### Looking through crystals that contain sulfur for a given band gap

The question is which of 14 crystals that contain sulfur has a band gap of 0.763 eV, within 0.100 eV. I calculated the band gap for one candidate at a time, with PW91 in GPAW. The geometries come from an earlier relaxation with LDA. That is not the method behind the values here. Below is the mean atomic mass of each candidate, known before the search.

```
candidate	structure	mean atomic mass (u)
LuMo6S8	R-3	67.14
NaAu3S2	Fd-3m	113.00
K3NaS2	Fd-3m	34.07
SeS	P4/mmm	55.52
Mg2SeS	R3m	39.91
Li2In2Se3S	C2	64.06
GaIn3S4	I-42m	67.80
YMo6S8	R-3	61.41
Zn2GeS4	I-42m	47.38
FeAsS	P2_1/c	54.28
NaLi3S2	Fd-3m	17.99
Zn2GeSe2S2	Fmm2	60.78
AgAuSeS	R3m	103.97
ZnCdHgS3	Imm2	79.09
```

For crystals that contain sulfur, earlier results link the two properties in opposite directions. Those with a higher mean atomic mass mostly have a smaller band gap. I picked candidates on that basis. The search began with AgAuSeS. That gives 0.000 eV. That is too low. So the next candidate has a lower mean atomic mass: ZnCdHgS3, at 79.09 u. It gives 0.774 eV. That settles it, after two runs in total.